**Adjustment of share of P replaced by As for a prescribed Young's modulus of AlP (wurtzite)**

For AlP (wurtzite), the share of P replaced by As is to be found at which the Young's modulus equals 113.2 GPa to within 0.8 GPa. The question is answered by calculations with r2SCAN+D3(BJ)-ATM, using the unnamed code. No settings other than 0, 33.3, 66.7, 83.3 and 100 % were considered in the calculations.

A first run is made at 66.7 %. It gives 116.2 GPa. As the value is too high and a single run gives no direction, a further run at 33.3 % is required. It gives 121.7 GPa. The target is estimated at about 85 % by a straight line through the two latest runs. The nearest setting that can be used is 83.3 %, and it gives 113.4 GPa. The deviation from the target is within the tolerance. The search was therefore closed.